Task: find the strain along [0001] under uniaxial stress at which the uniaxial stress of Ge3Sn (P6_3mc) reaches 2.15 GPa within 0.30 GPa, using PET-OMat-S calculations in UPET 0.3.1. The calculations can be run at -3, -1.5, +1.5 and +3 % and at no other setting.

A first run at +1.5 % yields 1.35 GPa. The current value is too low. As more stretching needs more tensile stress, +3 % is the setting to try next. It gives 2.72 GPa. Between neighbouring settings +1.5 % and +3 % the result passes 2.15 GPa without coming within the tolerance. Best: +3 %, 2.72 GPa. Interpolated estimate: about +2.4 %.